How a crystal with a target basal-plane lattice thermal conductivity at 300 K is picked out from crystals that contain lutetium

Among 11 crystals that contain lutetium, the one with a basal-plane lattice thermal conductivity at 300 K of 7.87 W/(m K) is to be found, to within 0.40 W/(m K). The candidates are calculated one at a time in VASP with PBEsol. Before the search is started, the known values of Debye temperature for the candidates are listed, taken from earlier calculations.

| candidate | structure | elastic Debye temperature (K) |
|---|---|---|
| RbLuSe2 | R-3m | 222 |
| LuBi2BrO4 | P4/mmm | 282 |
| LuCuS2 | P3m1 | 302 |
| Lu2InN3 | P-3m1 | 449 |
| LuBi2ClO4 | P4/mmm | 285 |
| LuPO4 | I4_1/amd | 491 |
| LuScInN3 | I4mm | 551 |
| RbLuTe2 | R-3m | 177 |
| RbLuS2 | R-3m | 271 |
| LuBi2IO4 | P4/mmm | 276 |
| LaLuO3 | P-6m2 | 314 |

From earlier results it is known that, for crystals that contain lutetium, the basal-plane lattice thermal conductivity at 300 K is mostly higher when the Debye temperature is higher. This rule, which is limited to crystals that contain lutetium, is followed here.

1. To begin with, the basal-plane lattice thermal conductivity at 300 K of LuScInN3 is calculated. It is 13.44 W/(m K).
2. This result is too high, so a crystal with a lower Debye temperature is chosen next: Lu2InN3, whose Debye temperature is 449 K. It gives 15.81 W/(m K).
3. With Lu2InN3, the search has moved away from the target, contrary to the rule of thumb. Debye temperature is thus only a rough guide, and further candidates are tried. A lower Debye temperature should bring the value down, so RbLuSe2 is chosen, with 222 K. Its result is 3.39 W/(m K).
4. From the last two results, a straight line suggests a Debye temperature of about 304 K. The candidate closest to this is LuCuS2, with 302 K, and a value of 7.77 W/(m K) is found.

With this crystal the target is reached, so no further candidates need to be calculated.